## The volume per atom of Ti3Sn (Cmcm) as a function of biaxial strain in the (010) plane, with a search for a target value

The question is which biaxial strain in the (010) plane brings the volume per atom of Ti3Sn (Cmcm) to 17.93 Å³ within 0.01 Å³. I calculate this with MACE-MPA-0 in MACE. I could only run the calculations at -1, 0, +1 and +2 %.

I start at +1 %, which gives 18.00 Å³. So far the result is too high, and stretching a crystal usually gives it more volume. I therefore tried 0 % next and got 17.93 Å³. With this, the search is done. The result is within the tolerance, and it took two runs.